Here the goal is an elastic constant C11 of 683.2 GPa for TaC (rock salt), to within 4.0 GPa, by adjusting the pressure. I did the calculations with PET-OMAD-S in UPET 0.3.1. Keep in mind that I can only compute at 0, 2, 4, 6 and 8 GPa.

I started at 6 GPa and got 717.9 GPa. This is above the target, but one run isn't enough to know where to go, so the second run was at 2 GPa, giving 682.0 GPa. With 682.0 GPa at 2 GPa, the target of 683.2 GPa is met after two runs. For exactly 683.2 GPa, interpolation between the runs gives about 2.13 GPa.